# Which biaxial strain in the (0001) plane gives AlGa4InP6 (R3) the volume per atom I wanted

Here the goal is a volume per atom of 21.264 Å³ for AlGa4InP6 (R3), to within 0.060 Å³, by adjusting the biaxial strain in the (0001) plane. I did the calculations with MACE-MPA-0 in MACE. I can only run the calculations at -2, -1, 0, +1 and +2 %, so the answer has to come from one of those settings.

My first run was at -1 %, which gives 21.555 Å³.

So far the value is too high. We know that stretching a crystal usually gives it more volume, so the next setting I tried was -2 %. It gave 21.241 Å³.

That meets the target within the tolerance, after two runs.